The Debye temperature of 10 crystals of two elements is computed candidate by candidate at the vdW-DF-cx level in SIESTA until a value of 431.8 K within 20.0 K is obtained.

Values of the mean nearest-neighbour distance from earlier calculations are given below for all candidates.

| candidate | structure | mean nearest-neighbour distance (Å) |
|---|---|---|
| ZrO2 | P4_2/nmc | 2.086 |
| NbMo2 | Fmmm | 2.713 |
| VMn | CsCl type | 2.464 |
| ScGa3 | Cu3Au type | 2.889 |
| MgS | P6_3mc | 2.476 |
| YIn3 | Cu3Au type | 3.244 |
| SiC | P6_3mc | 1.899 |
| VFe | CsCl type | 2.466 |
| TiN | rock salt | 2.113 |
| GaAs | zinc blende | 2.485 |

In previous results for crystals of two elements, the mean nearest-neighbour distance and the Debye temperature tend to move in opposite directions, so a larger mean nearest-neighbour distance is taken to indicate a lower Debye temperature when candidates are selected.

For TiN, chosen as the starting candidate, the Debye temperature is found to be 940.5 K. The result lies above the target, and the next candidate is therefore NbMo2, whose mean nearest-neighbour distance is larger at 2.713 Å. A value of 432.4 K is obtained. The target of 431.8 K is thus met by this crystal, and no further candidates were examined.